Out of 11 crystals of space group P3m1, we look for a crystal whose effective electron mass comes to 0.148 mₑ, allowing 0.010 mₑ. Its effective electron mass is computed candidate by candidate with r2SCAN in VASP. The structures used here were not relaxed with the same method but had been relaxed beforehand with r2SCAN+rVV10. Earlier calculations give the band gap of each candidate, and these values are listed in the table below.

```
candidate   band gap (eV)
GeBiSb3Se7           0.34
MgZrGe2O5            1.29
GeBi3SbSe7           0.53
HgPbS2               1.00
PbSnS2               0.93
GeBiSb3S7            0.68
BePbS2               0.92
ZnPbS2               1.00
GeBi3SbTe7           0.66
MgPbS2               1.42
GeBiSb3Te7           0.44
```

Since earlier results for crystals of space group P3m1 show that a larger band gap mostly goes with a larger effective electron mass, the band gap of each candidate serves as a guide in choosing which one to try.

We start with GeBiSb3S7, for which the calculation gives 0.242 mₑ. Because the last value is too high, the next candidate should have a smaller band gap. GeBi3SbSe7, at 0.53 eV, is chosen and yields 0.177 mₑ. Drawing a straight line through the two latest results, we expect the target near a band gap of 0.46 eV. The closest remaining candidate is GeBiSb3Te7 (0.44 eV), which yields 0.201 mₑ. The calculation for GeBiSb3Te7 goes against the rule of thumb, since the result moved away from the target. Other factors besides the band gap matter, but we continue the search. Since the value lies above the target, we turn to a crystal with a smaller band gap, namely GeBiSb3Se7 with 0.34 eV, and obtain 0.155 mₑ. This crystal is therefore the one the search was looking for.